## Setting the volume per atom of Li2SnF6 (P321) by share of Sn replaced by Si

Target: a volume per atom of 11.4 Å³, within 0.1 Å³, for Li2SnF6 (P321). Setting varied: share of Sn replaced by Si. Method: SevenNet-l3i5+D3(BJ) in SevenNet 0.13.0. Only the settings 0, 33.3, 66.7 and 100 % can be computed.

Run one, at 0 %: 11.6 Å³. Starting from an end of the range gave a value that was too high. All remaining settings lie on one side, and 66.7 % is next. The result is 10.5 Å³.

The target lies between the results at 0 % and 66.7 %, so the next run is at 33.3 %. It gives 11.1 Å³. The settings 0 % and 33.3 % are neighbours, and the target of 11.4 Å³ falls between their results. Neither is within tolerance. The best available is 0 %, with 11.6 Å³. Interpolation between the two suggests about 13 %.